# Setting the mean nearest-neighbour distance of Fe6Co5Ni (Cmmm) by biaxial strain in the (100) plane

This search finds the biaxial strain in the (100) plane that gives Fe6Co5Ni (Cmmm) a mean nearest-neighbour distance of 2.4633 Å, within 0.0010 Å. Each run is a PET-OMat-S calculation in UPET. Calculations are available only at -1, 0, +1 and +2 %.

The search starts at 0 %, which gives 2.4566 Å. It is known that stretching a crystal usually moves its atoms apart. The value so far is too low, so the search continues with +1 %, which yields 2.4606 Å.

By a linear estimate the target lies at about +1.7 %. The run at +2 %, the nearest setting, gives 2.4662 Å. No setting meets the tolerance. The results for +1 % and +2 % bracket the target of 2.4633 Å, but neither lies within tolerance. The closest is +1 %, at 2.4606 Å. A straight line between the two results reaches 2.4633 Å at about +1.5 %.